At which biaxial strain in the (001) plane does the minimum direct gap of Ag5Cl4F (I4/mmm) come to 1.070 eV, to within 0.006 eV? We answer this question with PBEsol calculations in VASP 6.6.1. Calculations are available only at the following settings: -1.2, 0, +1.2 and +2.4 %.

Starting at 0 %, we obtain 1.116 eV. The result lies above the target. To learn in which direction to move, we make a second run at +1.2 % and obtain 1.157 eV. From a linear estimate based on the last two runs, the target should be reached at about -1.3 %. The run at -1.2 %, the nearest possible setting, gives 1.073 eV. This lies within the tolerance of the target, and the search ends here after three runs.